# Matching a target minimum direct gap in Ta2O5 (C2/c) by varying the biaxial strain in the (010) plane

The task is set for Ta2O5 (C2/c). At which biaxial strain in the (010) plane does its minimum direct gap come to 3.720 eV, within 0.010 eV? Calculations with r2SCAN in VASP are used to answer this. Available settings: 0, +0.75, +1.5 and +2.25 %. No other settings can be run.

The search is started at 0 %. The result is 3.792 eV.

Too high a value was returned by the first run. That run had been made at an extreme setting. For this reason the remaining candidates all lie on one side, and +0.75 % is taken next. The result is 3.714 eV.

This is within the tolerance, and the search ends.